Target: a volume per atom of 14.58 Å³ for TiPbTeO2 (I4mm), within 0.10 Å³. The pressure is varied in PBEsol runs with the unnamed plane-wave code. The only available settings are 0, 5, 10 and 20 GPa.

First run at 5 GPa: 16.35 Å³.

The current result is too high. This points to 10 GPa, because pressure lowers the volume per atom, and the run at 10 GPa gives 15.66 Å³.

From the last two runs, a straight line points to about 17.8 GPa. Running at the nearest setting, 20 GPa, gives 14.57 Å³.

With this result inside the tolerance, the search is complete.

All runs described above, in the order they were made:

| pressure (GPa) | volume per atom (Å³) |
|---|---|
| 5 | 16.35 |
| 10 | 15.66 |
| 20 | 14.57 |